Calculations with GPAW 26.7.0 at the HSE06@PBE level were carried out candidate by candidate to find which of 13 crystals of three elements has a minimum direct gap of 2.116 eV within 0.060 eV. Structural relaxation preceded these calculations and was done with PBE.

The previously known mean atomic masses of the candidates are collected in the following table.

| candidate | structure | mean atomic mass (u) |
|---|---|---|
| Zn4TeS3 | Cm | 61 |
| Li5TaSe5 | C2/m | 56 |
| RbNa2S3 | Amm2 | 38 |
| Rb4SeS4 | P-43m | 61 |
| ZnPbS2 | R3m | 84 |
| WMoO6 | P4/n | 47 |
| Zn2TeSe | R3m | 84 |
| Cd3HgS4 | P3m1 | 83 |
| Sb2Te2S | C2/m | 106 |
| Ag3BO3 | R-3c | 55 |
| KMgSb | P4/nmm | 62 |
| HfCO4 | Cc | 42 |
| AlGa4P5 | Imm2 | 46 |

Among crystals of three elements, a higher mean atomic mass has mostly gone with a smaller minimum direct gap in earlier results, and the choice of candidates is guided by this. The first candidate is RbNa2S3, with a calculated minimum direct gap of 2.643 eV. The value lies above the target, and the next candidate, AlGa4P5, has a higher mean atomic mass of 46 u. It yields 2.426 eV. On a linear estimate from the two most recent results, the target corresponds to a mean atomic mass near 57 u. The closest remaining candidate is Li5TaSe5, at 56 u. Its result is 1.393 eV. A linear estimate from the last two results places the target near a mean atomic mass of 49 u. The closest remaining candidate is WMoO6, with 47 u. It gives 2.157 eV. This crystal is therefore the one that was looked for, and the search ends after four runs.